We look among 12 films that contain mercury for one with an ionisation energy of 5.83 eV, within 0.04 eV. The ionisation energy is calculated with PBEsol in Quantum ESPRESSO, one candidate after another.

For each candidate, the band gap is already known from earlier calculations, and we list it below.

```
candidate          crystal structure    film  band gap (eV)
CdHg4Te5(100)                  I-4m2   9.2 Å           0.68
CdHg2Te3(010)                   Imm2  13.8 Å           0.56
CdHgSeS(11-20)                   R3m   8.5 Å           0.97
Cd2HgTe2Se(11-20)               P3m1   9.0 Å           1.02
MgHg4Te5(100)                  I-4m2   9.2 Å           0.77
AlGaHgO4(11-20)                  R3m   6.3 Å           1.68
Cd2HgSe2S(100)                  Imm2   8.5 Å           1.05
ZnHgSeS(11-20)                  P3m1   6.1 Å           1.52
Cd3Hg2Se5(100)                 I-4m2   6.5 Å           0.98
Cd3HgTe3Se(11-20)                R3m  11.3 Å           0.96
Cd2HgSeS2(11-20)                P3m1   6.3 Å           1.31
HgTe(100)                zinc blende   9.2 Å           0.60
```

Among films that contain mercury, a larger band gap mostly goes with a higher ionisation energy, as earlier results show. This tells us which candidates to try first.

The search opens with CdHgSeS(11-20), which gives 5.61 eV.

We are below the target, so a crystal with a larger band gap comes next. For Cd2HgTe2Se(11-20), with 1.02 eV, the value is 5.24 eV.

Contrary to the rule of thumb, Cd2HgTe2Se(11-20) takes us further from the target. The band gap evidently does not decide the matter alone, and we continue. Since the value is too low, we choose ZnHgSeS(11-20), which has a larger band gap of 1.52 eV. The calculation yields 5.85 eV.

This crystal therefore meets the target of 5.83 eV within the tolerance, and the search ends after three runs.